Exercise: search 12 crystals that contain tin for a maximum atomic spin moment of 3.66 μB. The tolerance is 0.20 μB. We calculate one candidate at a time with r2SCAN in VASP.

For each candidate, the volume per atom is known from earlier work. We list them here.

```
candidate            volume per atom (Å³)
MgMn6Sn6 (P6/mmm)                   19.28
CoSn (CsCl type)                    15.42
SrCaCo8Sn4 (I422)                   17.59
NiSnO3 (R-3)                        11.13
MnPtSn (P4_2/mmc)                   20.32
InCuSnO4 (Imma)                     12.80
MnAu2Sn (Heusler)                   18.67
EuSn3 (Cu3Au type)                  26.71
HfAl2Cu2SnO8 (Imm2)                 11.03
NbV2SnO8 (Immm)                     10.99
MnPt2Sn (Heusler)                   16.54
NaFeSn2O6 (C2/c)                    13.84
```

Among crystals that contain tin, a larger volume per atom mostly goes with a larger maximum atomic spin moment. This is known from earlier results. It helps us choose the next candidate. The first candidate is InCuSnO4. Its maximum atomic spin moment comes out as 0.27 μB. We are below the target. We therefore move to a larger volume per atom. The candidate MnPtSn has 20.32 Å³ and gives 4.24 μB. A straight line through the last two results puts the target at a volume per atom of about 19.22 Å³. Of the remaining crystals, MgMn6Sn6 comes nearest, with 19.28 Å³. It gives 3.59 μB. The result agrees with the target 3.66 μB within the tolerance. The search ends with this crystal after three runs.